In this exercise, we look for the biaxial strain in the (001) plane at which AlGaO3 (Cm) has a band gap of 2.97 eV, to within 0.01 eV. The calculations use PBEsol in VASP. In this exercise, calculations are limited to -1, 0, +1 and +2 %.

The first run, at 0 %, gives 3.18 eV.

The value lies above the target, and one run alone does not show the direction. So we also calculate at +2 % and get 2.97 eV. This lies within the tolerance of the target, so no further runs are needed.